### The volume per atom of K2NaAsCl6 (Fm-3m) as a function of pressure

The task is to find the pressure at which K2NaAsCl6 (Fm-3m) has a volume per atom of 24.10 Å³, to within 0.20 Å³. The calculations use r2SCAN in GPAW. The choice of settings is limited to 0, 1, 2 and 4 GPa.

Starting at 0 GPa gives 27.23 Å³. The value so far is too high. Since pressure lowers the volume per atom, the next run uses 1 GPa. It gives 26.25 Å³.

A straight line through the last two runs reaches the target at about 3.2 GPa. The nearest available setting is 4 GPa, which gives 24.19 Å³. This falls within the tolerance. The search is complete after three runs.